For PdTe2 (CdI2 type), we are looking for the pressure that gives a Fermi velocity of 7.06 ×10⁵ m/s within 0.05 ×10⁵ m/s. Each run is a PBE calculation in CP2K. The available settings are 0, 1.5, 3 and 6 GPa, and nothing in between can be run.

At 1.5 GPa, the starting point, the result is 6.35 ×10⁵ m/s. Too low so far. To see which way the value moves, we ran a second point at 6 GPa and got 7.04 ×10⁵ m/s. With that inside the tolerance, we can stop. The search used two runs altogether.